# Finding the right biaxial strain in the (001) plane for a chosen in-plane stress in TiSiGe (F222)

The goal is an in-plane stress of 1.511 GPa for TiSiGe (F222), give or take 0.300 GPa. The question is what biaxial strain in the (001) plane gets there. We use PBEsol calculations in VASP to find out. Runs were possible at a fixed set of settings only. These were -1, -0.5, +0.5 and +1 %.

At -1 %, the calculation gives -3.061 GPa.
The search tries -0.5 % next and gets -1.484 GPa. The reason for this choice is simple. The value was too low, and more stretching needs more tensile stress.
A linear estimate puts the target at roughly +0.45 %. We try +0.5 %, the nearest setting, and get 1.408 GPa.
The target is reached, and the search ends after three runs.